Goal: find the pressure at which MgS (P6_3mc) has a lattice parameter c of 25.9573 Å within 0.0400 Å, using CHGNet 0.3.0 calculations in the chgnet package. Sampling is restricted to 0, 1.5, 3, 4.5 and 6 GPa, with nothing in between.

Starting at 0 GPa yields 26.2050 Å. It is known that pressure usually shortens the lattice parameters. With the current value too high, that points to 1.5 GPa, and the run there gives 25.9767 Å. The target of 25.9573 Å is met within the tolerance, and the search is complete after two runs.